## Adjusting thickness of a film with (0001) faces to reach a chosen band gap in Rb3Sb (P6_3/mmc)

Target: a band gap of 0.282 eV for Rb3Sb (P6_3/mmc), within 0.007 eV. To get there, the thickness of a film with (0001) faces is changed and each run is calculated in Quantum ESPRESSO 7.5 with PBEsol. We can set up runs at 5.6, 11.1, 16.7 and 22.3 Å and at no other setting.

Starting at 22.3 Å, the calculation gives 0.204 eV. Too low on the first run, which already used an extreme setting. The remaining choices all lie on one side. Trying 11.1 Å: 0.286 eV. Close enough to 0.282 eV. Stopped after two runs.